## Finding the biaxial strain in the (0001) plane that gives SiGe2Sn (R3m) a target density

At what biaxial strain in the (0001) plane does SiGe2Sn (R3m) reach a density of 4.90 g/cm³, within 0.02 g/cm³? I worked it out with AM05 calculations in SIESTA. Keep in mind that I can only compute at -3, -1.5, 0, +1.5 and +3 %.

At 0 % the first calculation gives 4.79 g/cm³.
At this point the value is too low. Since stretching a crystal usually lowers its density, I moved to -3 %, which gave 5.02 g/cm³.
Linearly, the last two runs point to about -1.4 %. I used -1.5 %, the nearest available setting, which comes out at 4.90 g/cm³.
That is within the tolerance, so I stopped there.